Calculations with PBEsol, carried out in ABINIT 10.8.3, were used to determine the biaxial strain in the (001) plane at which the minimum direct gap of ZnO (zinc blende) equals 0.481 eV within 0.005 eV. Calculations are available only at the following settings: 0, +0.75, +1.5 and +2.25 %.

A first calculation at 0 % gives 0.584 eV.

The search began at the end of the range of settings. That result exceeded the target, which leaves settings in only one direction. Accordingly, +1.5 % followed, with a result of 0.513 eV.

From the last two points, a linear estimate puts the target at roughly +2.18 %. The nearest setting is +2.25 %, where the result is 0.484 eV.

This is within the tolerance, and the search ends here.